Using VASP with PBEsol, we go through 13 silver-doped crystals, one at a time, to find a change in volume per atom of 3.8 % within 0.1 %. Here is the distance to the site's neighbours of each candidate, as found in earlier calculations.

| candidate | crystal structure | defect | mean distance to neighbours (Å) |
|---|---|---|---|
| MgHgTe2 | R3m | Ag-doped, cell of 28 atoms | 2.731 |
| Pd | fcc | Ag-doped, cell of 27 atoms | 2.749 |
| In7Pt3 | Im-3m | Ag-doped, cell of 40 atoms | 2.831 |
| CoSi2 | fluorite | Ag-doped, cell of 24 atoms | 2.498 |
| ZnAlGaO4 | Imma | Ag-doped, cell of 28 atoms | 2.102 |
| Cs4Au7Sn2 | R-3m | Ag-doped, cell of 26 atoms | 2.772 |
| In2Hg5Te8 | I-4m2 | Ag-doped, cell of 30 atoms | 2.721 |
| Ta2W2Mo | R3m | Ag-doped, cell of 35 atoms | 2.788 |
| YIr2 | cubic Laves | Ag-doped, cell of 24 atoms | 2.699 |
| PdPtSi | I-4m2 | Ag-doped, cell of 24 atoms | 2.535 |
| LiAl2Pd | Heusler | Ag-doped, cell of 32 atoms | 2.664 |
| Zr2Ir | I4/mcm | Ag-doped, cell of 24 atoms | 2.839 |
| Al2Cu | CdI2 type | Ag-doped, cell of 27 atoms | 2.751 |

For silver-doped crystals, earlier results suggest a simple guide: a larger distance to the site's neighbours usually comes with a smaller change in volume per atom.

First up is Ag-doped In2Hg5Te8. Its change in volume per atom is -0.8 %. Too low. We move to Ag-doped CoSi2, whose distance to the site's neighbours is smaller at 2.498 Å, and get 3.8 %. With this result within the tolerance, we have found our crystal after two runs in total.